# Progress on finding the share of Ga replaced by In that gives Al4Ga3As6P (Cm) the wanted density

The question for this part of the work was at what share of Ga replaced by In the density of Al4Ga3As6P (Cm) comes to 4.301 g/cm³, within 0.010 g/cm³. We answered it with PBE calculations in SIESTA. The set of settings we were able to run comprises 0, 33.3, 66.7 and 100 % and nothing else.

The first run, at 66.7 %, gave 4.218 g/cm³. That was lower than wanted, but one run could not show which way to go, so we probed at 33.3 % as well and found 4.124 g/cm³. A straight line through the last two runs reaches the target at about 96 %. The nearest available setting is 100 %, and the run there gave 4.296 g/cm³. Since this is within the tolerance, the search was complete.